Among 10 crystals that contain gold, one with a mean nearest-neighbour distance of 3.1034 Å, within 0.0200 Å, is sought. The mean nearest-neighbour distance is calculated for one candidate at a time at the PBEsol level with GPAW 26.7.0. The following table gives the mean atomic mass of each candidate, which is known in advance.

```json
[
  {"candidate": "CuAu2Sn", "structure": "P4mm", "mean atomic mass (u)": 144},
  {"candidate": "NaAuCl2", "structure": "Amm2", "mean atomic mass (u)": 73},
  {"candidate": "Ni2AgAuPd2Sn2", "structure": "P3m1", "mean atomic mass (u)": 109},
  {"candidate": "Na4Au2SeC", "structure": "Amm2", "mean atomic mass (u)": 72},
  {"candidate": "In3Au", "structure": "C2/m", "mean atomic mass (u)": 135},
  {"candidate": "LaYAu2Bi4", "structure": "P4mm", "mean atomic mass (u)": 182},
  {"candidate": "InCu2AuSn2", "structure": "I4mm", "mean atomic mass (u)": 113},
  {"candidate": "InAuSn2", "structure": "P4/mmm", "mean atomic mass (u)": 137},
  {"candidate": "InAu2", "structure": "C2/m", "mean atomic mass (u)": 170},
  {"candidate": "NiAuPd2Ge2", "structure": "P-6m2", "mean atomic mass (u)": 102}
]
```

The choice of candidates is guided by earlier results for crystals that contain gold, in which those with a higher mean atomic mass mostly show a larger mean nearest-neighbour distance.

1. NaAuCl2 is calculated first and gives 2.6539 Å.
2. The result lies below the target, and the next candidate is therefore CuAu2Sn, whose mean atomic mass is higher at 144 u. A value of 2.7013 Å is obtained.
3. A higher mean atomic mass is sought next because the value is too low, and LaYAu2Bi4, with a mean atomic mass of 182 u, gives 3.1065 Å.

With this value, the target of 3.1034 Å is reached, and this crystal was taken as the answer after three runs.